Which of 16 crystals of three elements has a band gap of 2.4 eV, within 0.1 eV? The band gap is calculated for one candidate at a time with PW91 in FLEUR. Structural relaxation preceded the calculations and was done with LDA.

The mean atomic mass, already known, is listed for each candidate below.

```
candidate         structure  mean atomic mass (u)
Mg3SeS2                P3m1                  36.0
WMoN2                  P3m1                  77.0
NiIrSi         half-Heusler                  93.0
Ta3WC4                 C2/m                  96.8
GaAlN2                 P3m1                  31.2
NaTaO3     cubic perovskite                  50.4
GaInN2                P-4m2                  53.1
MgZnO2                P-4m2                  30.4
Ba2Cl2O                Ibam                  72.3
NaBr2F               P4/mmm                  50.4
Pb5SeS4              I4/mmm                 124.3
Cd3SeS2                P3m1                  80.1
Hf4CN3                Pm-3m                  96.0
ZnCdO2                P-4m2                  52.4
HgPbS2                  R3m                 118.0
Ga4SbP3               P-43m                  61.7
```

Earlier results for crystals of three elements show that those with a higher mean atomic mass mostly have a smaller band gap. This guides the choice of candidates.

1. First comes GaAlN2, whose band gap comes out as 3.1 eV.
2. With the value above the target, NaTaO3 is tried next for its higher mean atomic mass of 50.4 u. The result is 2.4 eV.

This is the crystal that was looked for, and the search ends here.